**Pressure and the density of GeSn2C (Pm): locating a target value**

The task is to find the pressure at which GeSn2C (Pm) has a density of 7.76 g/cm³. A deviation of 0.06 g/cm³ is allowed. Each run is a calculation with MACE-MPA-0, done in MACE. The runs can be done at 0, 3, 6 and 12 GPa. No other settings are possible.

The first run is at 0 GPa. It gives 6.57 g/cm³.

We have a value that is too low. It is known that pressure raises the density. This points to 3 GPa as the next setting. That run gives 6.95 g/cm³.

The last two runs define a straight line. On it, the target lies at roughly 9.4 GPa. The closest setting we can use is 12 GPa, which gives 7.72 g/cm³.

The target of 7.76 g/cm³ is reached within the tolerance. The search ends after three runs.